Our question concerns TiN (rock salt): what strain along [111] under uniaxial stress brings its volume per atom to 9.272 Å³, give or take 0.007 Å³? To find out, we run PBEsol calculations in the unnamed code. The set of possible settings is fixed: runs can be made at -0.75, 0, +0.75 and +1.5 %, but not at any other value.

At 0 %, where we start, the calculation gives 9.287 Å³. Our current result is too high, and we know that stretching a crystal usually gives it more volume. This tells us which side of the range to search, and the next run, with -0.75 %, gives 9.254 Å³. Although the target of 9.272 Å³ lies between the results for -0.75 % and 0 %, which are neighbours among the available settings, neither result is close enough to count. The best we can report is 0 %, giving 9.287 Å³. Interpolating linearly between the two results suggests that the target would be reached at about -0.34 %.